Target: a Young's modulus of 148.5 GPa, within 7.0 GPa, among 9 crystals that contain magnesium. Candidates are computed one by one using r2SCAN in the unnamed plane-wave code. The formation energy of each candidate is known from earlier calculations and listed below.

```
candidate           formation energy (eV/atom)
Li2MgAg (P4/mmm)                         −0.12
MgSnO3 (R-3)                             −2.31
Ca2Mg4TeS5 (C2/m)                        −1.78
MgSiO3 (R3c)                             −2.85
Mg2ZnCd2HgTe6 (C2)                       −0.66
Mg2AsH (P4/mmm)                          −0.50
MgZnCdTe3 (P3m1)                         −0.71
Ca2Mg4Te3S3 (C2/m)                       −1.52
MgZnO2 (Pmc2_1)                          −2.25
```

For crystals that contain magnesium, earlier results mostly pair a higher formation energy with a lower Young's modulus, and this guides the search. The first candidate is Ca2Mg4TeS5, with a Young's modulus of 105.1 GPa. Below the target, hence MgSnO3 next, whose formation energy of −2.31 eV/atom is lower. Result: 216.0 GPa. From a straight line through the last two points, the formation energy should be near −1.99 eV/atom. We choose MgZnO2, with −2.25 eV/atom, and obtain 124.5 GPa. After three runs, the search stops without a find. Going by the results and the search rule, the formation energy should be between −2.31 eV/atom and −2.25 eV/atom, and none of the remaining candidates has a value in that range. The closest was MgZnO2, with 124.5 GPa.